The question is at which pressure the density of VNCl (Cmmm) reaches 4.077 g/cm³, within 0.009 g/cm³. I answer it with PBE calculations in the unnamed plane-wave code. My runs are limited to 0, 2, 4 and 6 GPa.

A first calculation at 0 GPa yields 4.014 g/cm³. It is known that pressure raises the density. The value I have is too low, so I stepped to 2 GPa on the appropriate side and obtained 4.082 g/cm³. The result is within tolerance of the target, so no further runs are needed. Total: two runs.